**Target minimum direct gap of Al3Ga2InN6 (Cm): scan over shear strain between [010] and [100]**

The minimum direct gap of Al3Ga2InN6 (Cm) was to be brought to 1.896 eV, within 0.005 eV, by choice of the shear strain between [010] and [100]. The runs used PBE in Quantum ESPRESSO. Only the settings 0, +2.25, +4.5 and +6.75 % were available for the runs.

The first run, at 0 %, gave 1.987 eV. After the first run at an extreme setting gave a value that was too high, the search was limited to settings on one side. The result for +2.25 % was 1.975 eV. This moved toward the target without reaching it, so the search went further, to +6.75 %, which gave 1.897 eV. This was close enough to 1.896 eV, and the search was closed after three runs.